I searched 14 crystals that contain tantalum for a maximum zone-centre phonon frequency without LO shift of 340 cm⁻¹, allowing 20 cm⁻¹. The calculations were made with SevenNet-0 in SevenNet, one candidate after another. Earlier calculations provide the mean nearest-neighbour distance for all of the candidates, which I list here.

```
candidate	mean nearest-neighbour distance (Å)
Ta2NbAl9 (C2/m)	2.7213
TaNbAsP (Imm2)	2.5606
TaCo2Ru (P4/mmm)	2.6180
TaN (zinc blende)	2.0621
TaRuO4 (P2_1/c)	2.0093
Ti3TaO8 (C222)	1.9707
TaAlRu2 (P4/mmm)	2.6718
Hf6TaC7 (R-3m)	2.3032
TiTaCo2 (Pmm2)	2.5238
TaSbO4 (I-4m2)	2.0457
LuTaSiGeO8 (I-4m2)	1.7790
Ta3Nb2N5 (P-6m2)	2.2320
Ca2TaN3 (C2/m)	2.2223
TiTa5C6 (C2/m)	2.2125
```

To choose the next candidate, I relied on earlier results for crystals that contain tantalum: those with a larger mean nearest-neighbour distance mostly show a lower maximum zone-centre phonon frequency without LO shift.

I began with TaSbO4, whose maximum zone-centre phonon frequency without LO shift came out as 570 cm⁻¹. As the value was too high, I moved to Hf6TaC7, whose mean nearest-neighbour distance of 2.3032 Å is larger. It gave 667 cm⁻¹. With Hf6TaC7 the result moved the wrong way, contrary to expectation from the mean nearest-neighbour distance. Other factors evidently play a part, and I carried on with the search. To bring the value down, the next crystal needed a larger mean nearest-neighbour distance. I took Ta2NbAl9, with 2.7213 Å, and the result was 332 cm⁻¹. This is the crystal I was looking for, so the search ends here.